We want to find the share of P replaced by As at which Mg2PN3 (Cmc2_1) has a gap between filled and empty levels of 6.062 eV, give or take 0.010 eV. To get there we run DD-r2SCANH calculations in VASP. We took the structures as relaxed with HSE06 and did not relax them again. Keep in mind that runs are possible only at 0, 8.33, 12.5 and 25 %, and at no other setting.

A first run at 12.5 % gives 6.036 eV. The value is below the target, and one point doesn't show us the direction. A second run at 0 % gives 6.226 eV.

The target lies between the results at 0 % and 12.5 %, so we try 8.33 %, which sits between them. It gives 6.067 eV. This is close enough to 6.062 eV, and we can stop after three runs.